We are looking among 15 crystals that contain magnesium for one with an effective hole mass of 1.34 mₑ, to within 0.06 mₑ. Each candidate is calculated separately with LDA in SIESTA. The table below lists the minimum direct gap of each candidate, taken from earlier calculations.

| candidate | minimum direct gap (eV) |
|---|---|
| MgSiN2 (I-42d) | 3.598 |
| Li2MgO2 (P-3m1) | 5.280 |
| MgS (P6_3mc) | 3.350 |
| MgTiGaIr (F-43m) | 1.209 |
| Mg4CdSe2S3 (R3m) | 2.234 |
| MgPbTeSe (R3m) | 0.980 |
| Mg7PbTe2Se6 (Amm2) | 2.062 |
| MgCdHgTe3 (P3m1) | 0.509 |
| MgPb3Se2S2 (Cm) | 1.076 |
| Mg2CdHg2Te5 (I-4m2) | 0.639 |
| MgSi2O4 (Imma) | 1.934 |
| Mg4CdO5 (Immm) | 2.976 |
| Mg2CdHg2Se5 (I-4m2) | 0.503 |
| Mg5HgTe3S3 (P3m1) | 0.421 |
| Mg3H3N (Pm-3m) | 3.456 |

Earlier results tell us that for crystals that contain magnesium, the effective hole mass is mostly larger when the minimum direct gap is larger. That guides the choice here.

1. For Mg2CdHg2Te5, the first candidate, the effective hole mass is 0.17 mₑ.
2. Too low. The next candidate is Mg3H3N, with a larger minimum direct gap of 3.456 eV, and it gives 1.39 mₑ.

That meets the target of 1.34 mₑ within the tolerance, and the search stops here.